The aim is to set the biaxial strain in the (001) plane so that Na3ClO (Pm-3m) reaches a band gap of 2.12 eV, to within 0.01 eV. Calculations with optB86b-vdW in VASP are used for this. We can only run the calculations at 0, +0.5, +1 and +1.5 %.

The first run is at 0 %. It gives 2.15 eV. The first setting was the outermost one available. Its value was too high. So the remaining choices all lie on one side. We try +1 % next and obtain 2.09 eV. From the last two runs, a linear estimate gives roughly +0.50 %. The closest setting we can use is +0.5 %. There the value is 2.12 eV. The target is met, so the search finishes.